Setting the volume per atom of Zr2HfN3 (I4/mmm) by biaxial strain in the (100) plane

For Zr2HfN3 (I4/mmm), the biaxial strain in the (100) plane is sought that brings the volume per atom to 11.68 Å³, within 0.03 Å³, using PET-MAD-S 1.6 calculations in UPET. No setting other than -2, -1, 0, +1 and +2 % can be run.

A first calculation at 0 % returns 11.99 Å³. The value so far is too high. Since stretching a crystal usually gives it more volume, the next run uses -1 %, which gives 11.84 Å³. By a linear estimate the target lies at about -2.1 %. The run at -2 %, the nearest setting, gives 11.68 Å³. That result meets the target of 11.68 Å³ within the tolerance. The search stops after three runs.